Searching crystals with the Heusler structure for a target minimum optical phonon frequency

Goal of this workflow: among 13 crystals with the Heusler structure, find one whose minimum optical phonon frequency is within 6.0 cm⁻¹ of 195.1 cm⁻¹. The candidates are calculated one at a time in UPET at the PET-OMat-S level. The table below lists the mean nearest-neighbour distance of each candidate, taken from earlier calculations.

<table>
<tr><th>candidate</th><th>mean nearest-neighbour distance (Å)</th></tr>
<tr><td>TiAl2Co</td><td>2.6246</td></tr>
<tr><td>Co2RuSi</td><td>2.4938</td></tr>
<tr><td>TiAl2Pt</td><td>2.7024</td></tr>
<tr><td>InAuSn2</td><td>3.1856</td></tr>
<tr><td>VCo2Si</td><td>2.4561</td></tr>
<tr><td>MgCu2Ge</td><td>2.6622</td></tr>
<tr><td>CdCu2Pb</td><td>2.8940</td></tr>
<tr><td>CaCdPt2</td><td>2.9297</td></tr>
<tr><td>In2NiAg</td><td>2.8646</td></tr>
<tr><td>AlCu2Au</td><td>2.6346</td></tr>
<tr><td>Ti2CuMo</td><td>2.6964</td></tr>
<tr><td>NbWMo2</td><td>2.7725</td></tr>
<tr><td>ScPt2Sn</td><td>2.8657</td></tr>
</table>

Previous results for crystals with the Heusler structure show minimum optical phonon frequency mostly decreasing as mean nearest-neighbour distance increases, so the candidates are chosen with that in mind.

First up is InAuSn2. The calculation gives a minimum optical phonon frequency of 30.7 cm⁻¹. That is too low, so we move to a crystal with a smaller mean nearest-neighbour distance: AlCu2Au, at 2.6346 Å. It gives 145.3 cm⁻¹. Below target. Going to a smaller mean nearest-neighbour distance, we calculate VCo2Si (2.4561 Å) and get 193.0 cm⁻¹. This crystal meets the target within the tolerance. The search took three runs in total.